Tuning the volume per atom of Ni3Cu3Sn2 (Amm2) by biaxial strain in the (001) plane

The biaxial strain in the (001) plane required for Ni3Cu3Sn2 (Amm2) to have a volume per atom of 12.969 Å³, within a tolerance of 0.020 Å³, is found through a series of PBEsol calculations in VASP 6.6.1. Calculations are available only at the settings -1.5, -0.75, 0, +0.75 and +1.5 %.

At 0 %, the initial run gives 13.056 Å³. Physical reasoning fixes the next step. The present value is too high, and stretching a crystal usually gives it more volume, so the search continues with −0.75 %, giving 12.963 Å³. The target of 12.969 Å³ is thereby met within the tolerance, and the search ends after two runs.